To find out at which pressure the lattice parameter a of SrCaSn2O6 (Fm-3m) equals 8.1555 Å within 0.0060 Å, a series of PBE+D3 runs was made in SIESTA 5.4.2. We only have calculations at 0, 2.5, 5 and 7.5 GPa, so those are the settings to choose from.

Starting at 0 GPa, we get 8.1969 Å. The value so far is too high. Since pressure usually shortens the lattice parameters, the next setting to try is 2.5 GPa, which gives 8.1517 Å. That meets the target: at 2.5 GPa the value is 8.1517 Å, after two runs.